We ask at which biaxial strain in the (11-20) plane the mean nearest-neighbour distance of Al4C3 (R-3m) reaches 1.9982 Å, within 0.0020 Å. We answer this with MACE-MPA-0+D3(BJ) calculations in MACE 0.3.16. Calculations are available only at 0, +1.5, +3 and +4.5 %.

The first run, at 0 %, gives 1.9621 Å.

The current result is too low. It is known that stretching a crystal usually moves its atoms apart. This points to +1.5 %, which yields 1.9737 Å.

We draw a straight line through the last two results. It reaches the target at about +4.7 %. At +4.5 %, the nearest option, we obtain 1.9981 Å.

This agrees with the target within the tolerance, and the search ends.